Which of the crystals with the spinel structure has the wanted minimum direct gap

One candidate at a time, optB88-vdW calculations in CP2K give the minimum direct gap of 8 crystals with the spinel structure, until one reaches 2.5 eV within 0.1 eV. Known from earlier work, the mean nearest-neighbour distance of each candidate is shown below.

```
candidate	mean nearest-neighbour distance (Å)
Y2CdS4	2.64
Sc2CdS4	2.56
Ga2CdS4	2.51
In2CdS4	2.60
La2CdS4	2.72
Mg2GeO4	1.89
Al2CdS4	2.46
Lu2CdS4	2.61
```

The choice of candidate follows a pattern seen earlier for crystals with the spinel structure. Where the mean nearest-neighbour distance is larger, the minimum direct gap is mostly smaller. The first candidate is Ga2CdS4, with a minimum direct gap of 1.2 eV. To raise the result, we choose Mg2GeO4, whose mean nearest-neighbour distance of 1.89 Å is smaller. The calculation gives 3.1 eV. To lower the result, we choose Al2CdS4, whose mean nearest-neighbour distance of 2.46 Å is larger. The calculation gives 2.5 eV. This crystal is therefore the one sought, and the search ends after three runs.